This search goes through 12 crystals of three elements until one reaches a minimum direct gap of 1.30 eV within 0.05 eV. Calculations use rev-vdW-DF2 in Quantum ESPRESSO, one candidate at a time. Structure relaxation was done earlier, with PBE+D3(BJ).

For all candidates, the mean atomic mass is known in advance:

| candidate | mean atomic mass (u) |
|---|---|
| HfSnSe4 (P-3m1) | 102.2 |
| Bi2Te2Se (R3m) | 150.4 |
| WSeS (R3m) | 98.3 |
| WMoSe4 (P-6m2) | 99.3 |
| AlBN2 (P-6m2) | 16.5 |
| W3MoS8 (P-6m2) | 75.3 |
| TaVO5 (P2_1/m) | 44.6 |
| WMoS4 (P-6m2) | 68.0 |
| W2TeS3 (Imm2) | 98.6 |
| Mo2SeS3 (P3m1) | 61.2 |
| W3MoS8 (Imm2) | 75.3 |
| HfSnS4 (P-3m1) | 70.9 |

Previous results for crystals of three elements show mean atomic mass and minimum direct gap moving in opposite directions in most cases, with a higher mean atomic mass usually paired with a smaller minimum direct gap. This guides the selection.

1. The search begins with W2TeS3, whose minimum direct gap is 0.74 eV.
2. Too low. The next candidate, Mo2SeS3, has a lower mean atomic mass of 61.2 u and gives 1.33 eV.

This is the crystal the search was looking for.